### Search over strain along [010] under uniaxial stress for a prescribed density of AgAuTe4 (P2/c)

Using the unnamed code with r2SCAN, we determined which strain along [010] under uniaxial stress brings the density of AgAuTe4 (P2/c) to 7.689 g/cm³, allowing a deviation of 0.005 g/cm³. Runs are available at -0.75, 0, +0.75 and +1.5 % and at no other settings.

The initial setting of 0 % results in 7.661 g/cm³. The current value is too low. As stretching a crystal usually lowers its density, the appropriate next setting is -0.75 %, and this yields 7.692 g/cm³. As this falls within the tolerance, the search stops, having taken two runs in total. Interpolated between the calculated settings, the exact value 7.689 g/cm³ lies at approximately -0.677 %.